Which of 10 crystals of the Cu3Au type has a Drude plasma energy of 5.59 eV, within 0.09 eV? The Drude plasma energy is calculated with PBE in GPAW, one candidate at a time.

The volume per atom of each candidate, known from earlier calculations:

| candidate | volume per atom (Å³) |
|---|---|
| AuSn3 | 24.98 |
| ScGa3 | 17.56 |
| Cd3Pd | 19.09 |
| Al3Rh | 14.62 |
| LiAu3 | 16.94 |
| Au3Pd | 17.44 |
| AgPt3 | 15.97 |
| AgAu3 | 18.03 |
| ScIn3 | 23.20 |
| ScAl3 | 17.30 |

Guide for crystals of the Cu3Au type, from earlier results: a larger volume per atom mostly comes with a higher Drude plasma energy.

Calculated first, Au3Pd has a Drude plasma energy of 6.88 eV. Too high. Next comes Al3Rh, with a smaller volume per atom of 14.62 Å³, giving 5.58 eV. This is the crystal that was sought, and the search ends.